This part of the data set records a search for the pressure that brings the lattice parameter a of CaO (rock salt) to 4.68 Å, to within 0.01 Å, using calculations with PBEsol in VASP 6.6.1. The settings available for runs are 0, 4, 8 and 12 GPa, and each run uses exactly one of them.

The first run, at 0 GPa, gives 4.78 Å.

The result up to here was too high. Given that pressure usually shortens the lattice parameters, the appropriate next setting was 8 GPa, and it gave 4.68 Å.

With this the search was complete, since the result is within the tolerance.